The minimum direct gap of 14 films that contain mercury is calculated one by one with PBE in VASP until one comes to 1.533 eV within 0.040 eV. Earlier calculations give the mean nearest-neighbour distance of each candidate, listed below.

```
candidate           crystal structure                   film  mean nearest-neighbour distance (Å)
TiHgN2(11-20)                    P3m1                  3.4 Å                                 1.87
MgHg4S5(11-20)                    R3m                  4.2 Å                                 2.46
Zn3HgS4(010)                       Cm                  9.8 Å                                 2.34
ZnHgS2(11-20)                    P3m1                  8.0 Å                                 2.36
Cd3Hg2Te4Se(100)                I-4m2                  9.3 Å                                 2.77
CdHgAsI(11-20)                    R3m                  9.2 Å                                 2.62
Hg2TeSe(11-20)                    R3m                  6.9 Å                                 2.71
Mg2CdHgTe4(010)                    Cm                 11.7 Å                                 2.80
CdHg2S3(11-20)                   P3m1                  8.5 Å                                 2.51
Hg5Te3Se2(100)                   Imm2                  9.2 Å                                 2.70
Cd3Hg3Te2S4(11-20)                  –  7 Å, S at the surface                                 2.64
MgHg2Te2Se(100)                 I-4m2                  6.9 Å                                 2.74
Cd2HgSeS2(11-20)                 P3m1                  8.6 Å                                 2.53
Hg3TeSeS(11-20)                  P3m1                  4.5 Å                                 2.60
```

Earlier results for films that contain mercury show that those with a larger mean nearest-neighbour distance mostly have a smaller minimum direct gap. This trend guides the choice of candidates, and it applies only to films that contain mercury. Starting with CdHg2S3(11-20), the calculated minimum direct gap is 1.000 eV. Too low: the search moves to a smaller mean nearest-neighbour distance, choosing Zn3HgS4(010) (2.34 Å). The result is 1.752 eV. A straight line through the last two results puts the target at a mean nearest-neighbour distance of about 2.39 Å. ZnHgS2(11-20) comes nearest among those left (2.36 Å) and gives 1.500 eV. The value lies within the tolerance, so this crystal is the answer to the search.